The task: find the share of S replaced by O at which the density of VWMo2S8 (Cm) comes to 5.59 g/cm³, within 0.02 g/cm³. The runs use PBE+D3(BJ) in the unnamed code. The choice of settings is fixed. Calculations can be done at 0, 25, 62.5, 87.5 and 100 %, and at no other values.

Run one is at 100 %. It yields 6.85 g/cm³. The first run used the setting at one end of the range. Its result was too high. Only settings on one side remain, so 87.5 % comes next. It gives 6.48 g/cm³.

A straight line through the last two runs reaches the target near 57 %. The closest available setting is 62.5 %. It gives 6.05 g/cm³. By a straight line through the last two points, the target lies at about 36 %. The run at 25 %, the nearest setting, gives 5.59 g/cm³. This is within the tolerance. The search ends.